## ReO3 (ReO3 type): the pressure required for a specified Fermi velocity

We searched for the pressure that brought the Fermi velocity of ReO3 (ReO3 type) to 9.316 ×10⁵ m/s, within 0.030 ×10⁵ m/s, using PBEsol calculations performed with CP2K 2026.2. The grid of settings comprised 0, 5, 10, 15 and 20 GPa only.

A first calculation was made at 0 GPa and gave 9.159 ×10⁵ m/s. The starting run was made at the end of the available range, and its value was too low. Only settings on one side were left, and 10 GPa was tried next. It gave 9.503 ×10⁵ m/s. From the last two points, a linear estimate put the target at roughly 4.6 GPa. The closest setting, 5 GPa, was used next and gave 9.337 ×10⁵ m/s. This was within the tolerance, and the search ended.